Among 14 crystals that contain copper, the one with a Fermi velocity of 11.3 ×10⁵ m/s, within 0.3 ×10⁵ m/s, is sought. The Fermi velocity is calculated for one candidate at a time, with PBE in the unnamed plane-wave code. Values of mean nearest-neighbour distance from earlier calculations are available for all candidates. They are shown here.

```
candidate	mean nearest-neighbour distance (Å)
Al2CoCu (Heusler)	2.53
InCuO2 (P4mm)	2.07
CuAuSn2 (P-3m1)	2.72
CuScO2 (P4/mmm)	2.05
ZnNiCu2 (P4/mmm)	2.55
TiCu (P4/nmm)	2.61
AlCuTe2 (R-3m)	2.83
CoCu (WC type)	2.50
CuPtSn2 (P-3m1)	2.70
AlCoCu2 (R-3m)	2.58
InCu2Sb (P-6m2)	2.63
InCu (P4/mmm)	2.87
CuAuSnBi (P3m1)	2.74
NiCuAgSn (F-43m)	2.72
```

Earlier results for crystals that contain copper show that those with a larger mean nearest-neighbour distance mostly have a higher Fermi velocity. This is used to guide the choice.

First, InCuO2 is calculated. The result is 4.8 ×10⁵ m/s. The result is too low. A larger mean nearest-neighbour distance is therefore sought. CuPtSn2 is chosen (2.70 Å), and it gives 8.8 ×10⁵ m/s. This is too low. So a crystal with a larger mean nearest-neighbour distance is taken next: InCu, with 2.87 Å. It gives 11.1 ×10⁵ m/s. A value of 11.1 ×10⁵ m/s is found for InCu. This meets 11.3 ×10⁵ m/s. All together, three runs were needed.